Calculations with AM05 in VASP are used to identify which of 10 crystals of two elements reaches a minimum direct gap of 5.8 eV, within 0.2 eV, by taking the candidates one at a time.

Each candidate's mean nearest-neighbour distance is available from earlier calculations, and the table that follows sets these values side by side.

```
candidate,structure,mean nearest-neighbour distance (Å)
SiO2,rutile,1.7665
CaF2,fluorite,2.3579
SiO2,C2/c,1.6147
Li3N,P6/mmm,2.0155
MoSn2,P6_222,2.8781
Mg2C3,Pnnm,1.6745
Li2O,antifluorite,1.9982
GeSe,R3m,2.6545
ZnTe,P6_3mc,2.6344
HfO2,P2_1/c,2.0643
```

For crystals of two elements, earlier results suggest that the mean nearest-neighbour distance and the minimum direct gap tend to move in opposite directions: a larger mean nearest-neighbour distance mostly comes with a smaller minimum direct gap. This guides the choice of candidates.

Taking ZnTe first, we obtain 1.3 eV. Because the last value is too low, the next candidate should have a smaller mean nearest-neighbour distance. SiO2 (rutile), at 1.7665 Å, is chosen and yields 5.4 eV. From the last two points, a straight line reaches the target at a mean nearest-neighbour distance of about 1.6818 Å. We therefore calculate Mg2C3, whose mean nearest-neighbour distance of 1.6745 Å is closest, and obtain 2.6 eV. With Mg2C3, the value moved away from the target rather than toward it. This shows that the mean nearest-neighbour distance is not the only factor, and the search goes on. Since the value lies below the target, we turn to a crystal with a smaller mean nearest-neighbour distance, namely SiO2 (C2/c) with 1.6147 Å, and obtain 5.8 eV. This crystal is therefore the one the search was looking for.